Tuning the density of ZrSiO4 (R-3m) by pressure

The question considered here is the pressure at which ZrSiO4 (R-3m) attains a density of 2.170 g/cm³, with a tolerance of 0.007 g/cm³. Calculations with rigid-ion Morse, carried out in LAMMPS 22 Jul 2025, are used to answer it. Calculations are available only at 0, 2, 4 and 6 GPa.

A first calculation at 4 GPa yields 2.220 g/cm³. Pressure raises the density, as is known. As the value so far is too high, the search continues with 0 GPa, which produces 2.125 g/cm³. The last two results, joined by a straight line, point to about 1.9 GPa. The nearest available setting is used, at 2 GPa, and gives 2.174 g/cm³. The value is thus close enough to the target of 2.170 g/cm³, and the search concludes.